Among 11 crystals of space group P1, I looked for one with a longitudinal speed of sound of 1.86 km/s to within 0.20 km/s. The calculations were done with SevenNet-0 in SevenNet, one candidate at a time.

The table below lists the volume per atom for each candidate, taken from earlier calculations.

```
candidate     volume per atom (Å³)
Ti2TaVO8                    11.179
KNaGa2O4                    11.846
Mg4SiGeSn2N8                12.879
ZrHf2Si3O12                 16.285
ScNb2VB4                    11.295
Cs4Ga3BSe12                 34.489
Ga2CuAgTe3Se                28.422
SiGeSnO6                    15.268
Li8SeS3O16                  12.668
NaLi7HfO6                    9.760
Al2In4SbAs4P                27.866
```

For crystals of space group P1, earlier results suggest that the volume per atom and the longitudinal speed of sound mostly move in opposite directions: a larger volume per atom tends to mean a lower longitudinal speed of sound. I chose the candidates with this in mind.

I started with ZrHf2Si3O12, which gave 4.45 km/s.

That is too high, so the next candidate has a larger volume per atom: Ga2CuAgTe3Se, with 28.422 Å³. It gave 3.30 km/s.

The result lies above the target. The next candidate was Cs4Ga3BSe12, with a larger volume per atom of 34.489 Å³, and it gave 1.76 km/s.

That matches the target of 1.86 km/s within the tolerance, so this is the crystal I was looking for. It took three runs to find it.